Which of 9 crystals of space group R3m has a transverse speed of sound of 3.0 km/s, within a tolerance of 0.1 km/s? To answer this, the transverse speed of sound is computed for each candidate in turn with MACE-MPA-0 in MACE 0.3.16. Earlier calculations provide the mean nearest-neighbour distance of each candidate, as listed in the following table.

```
candidate,mean nearest-neighbour distance (Å)
ZnIrAs2,2.40
Ga2AsP,2.41
Al3Ga2AsP4,2.39
CaZrPI,2.78
ZrNbSiC,2.37
SrTiO3,2.05
AlNiCu2,2.49
LuSc3AlN5,2.23
Hf2Ti2N3,2.17
```

Earlier results for crystals of space group R3m show that those with a larger mean nearest-neighbour distance mostly have a lower transverse speed of sound, and this tendency guides the choice of candidates.

1. The search begins with Al3Ga2AsP4, for which the calculation gives 3.6 km/s.
2. This result is too high, so a crystal with a larger mean nearest-neighbour distance is taken next: AlNiCu2, whose mean nearest-neighbour distance is 2.49 Å. It gives 2.7 km/s.
3. A linear estimate from the last two results puts the target near a mean nearest-neighbour distance of 2.46 Å. Of the candidates still available, Ga2AsP, at 2.41 Å, is closest, and its calculation yields 3.0 km/s.

This crystal is therefore the one sought, and the search concludes.